**Screening crystals that contain phosphorus for a prescribed minimum direct gap**

The aim is to find, among 11 crystals that contain phosphorus, a crystal whose minimum direct gap equals 3.0 eV to within 0.2 eV. Candidates are evaluated successively by PBEsol+D3 calculations with GPAW 26.7.0. All calculations were performed on structures previously relaxed at the PBE level. The following table gives the known mean atomic mass for all candidates.

\begin{tabular}{lr}
\hline
candidate & mean atomic mass (u) \\
\hline
GaAlP2 (P-4m2) & 39.7 \\
GaPO4 (P3\_121) & 27.4 \\
Mg2BeAsP (P3m1) & 32.7 \\
AlIn2P3 (I-4m2) & 58.3 \\
Al2In2SbAs2P (Pmm2) & 73.3 \\
Au2AsPO8 (C2) & 52.3 \\
AlInP2 (P-4m2) & 50.9 \\
Ga3PO7 (R3m) & 32.0 \\
CdHgPCl (Pmm2) & 94.9 \\
SiP2O7 (P6\_3/m) & 20.2 \\
AlIn3As2P2 (Amm2) & 72.9 \\
\hline
\end{tabular}

Within crystals that contain phosphorus, a higher mean atomic mass has mostly been found together with a smaller minimum direct gap in previous results, and this observation informs which candidate is examined next. The search starts with GaAlP2, which gives 1.5 eV. With the result too low, SiP2O7 is selected for its lower mean atomic mass (20.2 u). Its calculated value is 5.8 eV. From a straight line through the last two results, a mean atomic mass of about 32.9 u is expected to meet the target. The remaining candidate nearest to this is Mg2BeAsP, at 32.7 u, giving 2.1 eV. The result being too low, the search proceeds to GaPO4, whose mean atomic mass of 27.4 u is lower. It returns 4.5 eV. Drawing a straight line through the last two points, the target corresponds to a mean atomic mass near 30.7 u. Of those left, Ga3PO7 is closest at 32.0 u, and its result is 3.0 eV. This identifies the crystal sought, and no further candidates need to be examined.